Using MACE-MPA-0 in MACE, the maximum zone-centre phonon frequency without LO shift is calculated for candidates from a set of 11 crystals of space group P4/mmm, one after another, until one reaches 117.94 cm⁻¹ within 20.00 cm⁻¹. For each candidate, the mean nearest-neighbour distance has already been calculated. These values are given in the table that follows.

```
candidate,mean nearest-neighbour distance (Å)
LaYIn2O6,2.25
Al5CoW2,2.63
Ti4Ag3Ir,2.75
Ba2LaVCu2O8,2.11
NaTlI2,3.60
Ni3IrSi8,2.37
Sc3AuRu2,2.79
ZrZnSeO2,2.34
Ba2NbRuO6,2.19
La2HgGeO6,2.14
V3Zn8Ag,2.72
```

In earlier results for crystals of space group P4/mmm, those with a larger mean nearest-neighbour distance mostly had a lower maximum zone-centre phonon frequency without LO shift. The search relies on this trend when choosing candidates.

The first candidate is Ti4Ag3Ir, whose maximum zone-centre phonon frequency without LO shift comes out as 218.39 cm⁻¹. Because the last result is too high, the search moves to a crystal with a larger mean nearest-neighbour distance, namely Sc3AuRu2 (2.79 Å). The result is 289.39 cm⁻¹. The calculation for Sc3AuRu2 does not follow the expected trend and takes the result further from the target. This indicates that more than the mean nearest-neighbour distance is involved, and the search carries on. Since the result is above the target, a crystal with a larger mean nearest-neighbour distance is chosen next. This is NaTlI2, whose mean nearest-neighbour distance is 3.60 Å, and its result is 116.87 cm⁻¹. That result is within the tolerance, so this is the crystal that was sought.